The target is a mean nearest-neighbour distance of 2.468 Å for AlGaSbP (Pmm2), with a tolerance of 0.002 Å. Runs with PET-OMat-S+D3(BJ) in UPET are made at different values of the biaxial strain in the (010) plane until it is met. Calculations are available only at -2, -1, 0, +1 and +2 %.

The initial run is made at 0 % and gives 2.460 Å. Because stretching a crystal usually moves its atoms apart, the search can respond to a value that is too low in a definite way. It continues with +2 %. That run gives 2.478 Å.

A linear estimate based on the two most recent runs gives about +0.9 %. The nearest setting available is +1 %, and the result there is 2.469 Å. With this value the target is reached within the tolerance. The search is complete.